To find the share of Ga replaced by In at which the maximum zone-centre vibration frequency of GaSb (zinc blende) is 213.88 cm⁻¹, within 2.00 cm⁻¹, I ran a series of calculations with PET-OMAD-S in UPET 0.3.1. Runs are possible only at 0, 25, 50, 75 and 100 %, so that is the set of settings to choose from.

The first setting was 50 %, with a result of 198.87 cm⁻¹. The value was too low. A single run says nothing about the direction, so the second run went to 100 %, where the result was 175.24 cm⁻¹. Drawing a straight line through the last two results puts the target at roughly 18 %. The closest setting I could use was 25 %, and there the result was 206.47 cm⁻¹. On a straight line through the previous two points the target falls at about 7 %. Taking the nearest setting, 0 %, gave 214.15 cm⁻¹. Since this lies within the tolerance, the search was complete after four runs.

Below is the full list of those runs, kept in the order in which they were made.

| share replaced (%) | max. vibration at Γ (cm⁻¹) |
|---|---|
| 50 | 198.87 |
| 100 | 175.24 |
| 25 | 206.47 |
| 0 | 214.15 |